Which of 9 films with (11-20) faces has an ionisation energy of 5.13 eV, within 0.05 eV? Each candidate is calculated in turn. The calculations use r2SCAN in VASP. Each candidate already has a calculated band gap. The values are as follows.

```
candidate,crystal structure,film,band gap (eV)
Ga3InSb2As2(11-20),P3m1,6.4 Å,0.65
AlGa2SbAs2(11-20),P3m1,8.2 Å,1.15
AlTlAsP(11-20),P3m1,6.2 Å,0.70
Ga2SbAs(11-20),P3m1,6.2 Å,0.70
NaBiO3(11-20),R-3,5.6 Å,1.43
InAlN2(11-20),R3m,8.3 Å,1.13
Zn2SeS(11-20),P3m1,3.9 Å,3.45
CdS(11-20),wurtzite,4.1 Å,2.76
KSrCO3F(11-20),P-6m2,10.5 Å,4.30
```

Among films with (11-20) faces, a larger band gap mostly goes with a higher ionisation energy. Earlier results show this. The choice of candidate follows from it.

1. Ga2SbAs(11-20) is calculated first. Its ionisation energy is 5.24 eV.
2. This lies above the target. The search moves to a smaller band gap. The candidate is Ga3InSb2As2(11-20) (0.65 eV), and it gives 5.17 eV.

That is the crystal looked for. No further candidates are needed.